We calculate the minimum direct gap of Si3N4 (P31c) with PBEsol in SIESTA at several values of the biaxial strain in the (11-20) plane, and stop when it reaches 4.54 eV within 0.01 eV. We restrict the search to -1.5, -1, -0.5 and 0 %, since the setup allows runs at these settings only.

At −1.5 %, the first calculation yields 4.36 eV. At the outermost setting the first run gives a value that is too low. The remaining candidates all lie on one side, and the next run, with −1 %, gives 4.43 eV.

A straight line through the last two runs reaches the target at about −0.21 %. The nearest available setting is 0 %, and it gives 4.54 eV. This is within the tolerance, so the search ends.